**Finding the pressure that gives LiInTl2Cl6 (P-3m1) a chosen band gap**

Which pressure gives LiInTl2Cl6 (P-3m1) a band gap of 3.0 eV, within 0.1 eV? To find out, we calculate the band gap with PBE in GPAW 26.7.0 at several settings. The choice is restricted to 0, 2, 4 and 6 GPa, since these are the only settings at which a run can be made.

The first run, at 0 GPa, gives 3.6 eV. Starting at an end of the range gave a value that was too high. That leaves a single direction to search in, and the next choice is 4 GPa. It yields 3.2 eV. The last two points, joined by a straight line, reach the target at about 6.0 GPa. At 6 GPa, the nearest setting, the result is 3.0 eV. This is within the tolerance, and the search ends here after three runs.